## Dependence of the mean nearest-neighbour distance of K3Ta2NbO9 (P4/mmm) on shear strain between [100] and [001]

The question addressed is at which shear strain between [100] and [001] the mean nearest-neighbour distance of K3Ta2NbO9 (P4/mmm) comes to 2.1450 Å, within 0.0009 Å. It is answered with PBEsol calculations in VASP. Calculations can be carried out at 0, +2.25, +4.5 and +6.75 % and at no other settings.

The first run, at 0 %, gives 2.1580 Å.

The first run was made at one end of the available settings, and its value was too high. Only settings on one side remain, so +2.25 % was run next. It gave 2.1518 Å.

A linear estimate from the last two runs places the target at about +4.7 %. The run is made at +4.5 %, the nearest available setting, and gives 2.1456 Å.

The result is close enough to 2.1450 Å, so the search is ended. In total, three runs were made.

All runs are reported below in the sequence in which they were performed.

| strain (%) | mean nearest-neighbour distance (Å) |
|---|---|
| 0 | 2.1580 |
| 2.25 | 2.1518 |
| 4.5 | 2.1456 |